# Screening crystals of space group P-3m1 by longitudinal speed of sound

A longitudinal speed of sound of 6.001 km/s, within 0.100 km/s, is wanted from one of 11 crystals of space group P-3m1. Calculations with PBEsol in Quantum ESPRESSO test the candidates one after another. Each candidate's volume per atom, taken from earlier calculations:

```
candidate  volume per atom (Å³)
SrCa2As2                   29.7
Sc2GaN3                    10.6
Ti3RuOs2                   14.3
Y3MgTl2                    25.9
SrCa2N2                    18.1
SrCa2Sb2                   35.0
SrCa2P2                    27.7
Al3Rh2Ru                   13.1
Sc3AuPt2                   17.8
Ca3CdHg2                   26.0
Ga3NiRu2                   12.9
```

In crystals of space group P-3m1, a larger volume per atom tends to come with a lower longitudinal speed of sound. Earlier results show this, and it steers the next pick. Starting with SrCa2P2, we obtain 5.231 km/s. That is too low. So we take a crystal with a smaller volume per atom: Y3MgTl2, at 25.9 Å³. It gives 3.651 km/s. Y3MgTl2 breaks the rule, since its result moved away from the target. The volume per atom alone does not decide. We continue. Since the value is too low, the next candidate has a smaller volume per atom. That is Al3Rh2Ru, with 13.1 Å³. Its result is 6.870 km/s. The last two results, joined by a straight line, point to a volume per atom of about 16.6 Å³. Nearest among the remaining crystals is Sc3AuPt2, with 17.8 Å³. Its result is 4.159 km/s. Assuming a straight line through the last two results, the target lies at a volume per atom of about 14.6 Å³. We pick Ti3RuOs2, whose volume per atom of 14.3 Å³ is closest, and get 5.975 km/s. The target was 6.001 km/s, and this crystal meets it. We stop after five runs.